Search over share of In replaced by Al for the density of In8Te2Se3S3 (P3m1)

At which share of In replaced by Al does In8Te2Se3S3 (P3m1) have a density of 3.9 g/cm³, within 0.1 g/cm³? To be answered by PBE+D3(BJ)+SOC calculations in the unnamed code. Runs are available only at 0, 12.5, 50, 75 and 100 %.

First run at 0 % gives 5.3 g/cm³. Result of the first run is above the target. That run already sat at the limit of the range, so the search can only move one way. 12.5 % gives 5.1 g/cm³. Right direction, not far enough. Next at 50 %: 4.5 g/cm³.

The last step helped but did not reach the target, so 100 % is next. It gives 3.4 g/cm³. Estimate by straight line: 77 %. Next run at 75 %: 3.9 g/cm³. The result is close enough to 3.9 g/cm³. Search ends.